Our goal: tune the biaxial strain in the (010) plane until the density of CrTeC (Pmn2_1) comes to 6.956 g/cm³, to within 0.010 g/cm³. Each run is a PBE calculation done in VASP. Keep in mind that runs are possible only at -2, -1, 0, +1 and +2 %, and at no other setting.

The first run is at 0 %, and it gives 6.883 g/cm³. The value so far is too low. We know that stretching a crystal usually lowers its density, so the next setting should be on the side this points to. That is -1 %, and it gives 6.950 g/cm³. That falls within the tolerance, so we are done.